## Screening crystals that contain magnesium by volume per atom

Which of 12 crystals that contain magnesium comes to a volume per atom of 19.428 Å³, within 0.600 Å³, is found by calculating the candidates one after another with PBEsol in VASP.

The mean atomic mass needs no new calculation, since it is known for every candidate. Here it is.

| candidate | structure | mean atomic mass (u) |
|---|---|---|
| MgInAgSn | F-43m | 91 |
| MgCdPb2As4 | I-4 | 106 |
| Y3Mg2In | P-3m1 | 72 |
| MgAl2 | CdI2 type | 26 |
| Mg3NF3 | Pm-3m | 21 |
| Ba2MgHgO4 | P4/mmm | 70 |
| Mg2Zn3O5 | I-4m2 | 32 |
| Mg6TeSe3S2 | C2 | 48 |
| Mg3Cd3Se2S4 | Cm | 58 |
| Mg5Zn | P-62m | 31 |
| LaYMgO4 | Aem2 | 45 |
| MgAg2SiSe4 | I-4 | 73 |

The choice of candidates is guided by what earlier results show for crystals that contain magnesium: a higher mean atomic mass usually comes with a larger volume per atom.

For MgInAgSn, tried first, the volume per atom is 22.200 Å³.

The last result lies above the target, which calls for a lower mean atomic mass. The candidate MgAg2SiSe4, at 73 u, yields 24.514 Å³.

With MgAg2SiSe4, the value went the wrong way despite the rule of thumb. Clearly the mean atomic mass is not the only factor, and the search continues. To bring the value down toward the target, we take LaYMgO4, with a lower mean atomic mass of 45 u. Its result is 12.838 Å³.

A linear estimate from the two latest results suggests a mean atomic mass of roughly 61 u. Among those not yet tried, Mg3Cd3Se2S4 is nearest, with 58 u. Its result is 19.562 Å³.

This result is within the tolerance, and so this crystal is the answer to the search.